In this section I look among 10 crystals that contain tin for one whose effective electron mass is 1.82 mₑ, to within 0.01 mₑ. Each candidate was calculated in turn with r2SCAN, using GPAW. Earlier calculations provide the band gap of every candidate, and I collect them here.

| candidate | structure | band gap (eV) |
|---|---|---|
| CsTl3Sn2Cl12 | P-4m2 | 3.0 |
| MgCdSnO3 | Pmm2 | 0.8 |
| Sn2TeS3 | C2 | 1.8 |
| Si5Sn3 | Pm | 0.5 |
| Si14GeSn | P-42m | 0.5 |
| Y4Hf2TiSnO14 | C2/m | 3.5 |
| SiGe2SnO8 | Imm2 | 2.6 |
| Cd2Sn3O8 | C2/m | 1.8 |
| Ag2SnBr6 | Fm-3m | 1.1 |
| Si4GeSn2PbO16 | Cm | 2.3 |

Among crystals that contain tin, a larger band gap has mostly gone together with a larger effective electron mass in earlier results, and I let this guide my choice.

A first calculation, for Ag2SnBr6, gives 0.48 mₑ. As the value is too low, I went on to Y4Hf2TiSnO14, whose band gap of 3.5 eV is larger. The calculation gives 1.82 mₑ. This is the crystal I was looking for, so the search ends here, after two runs.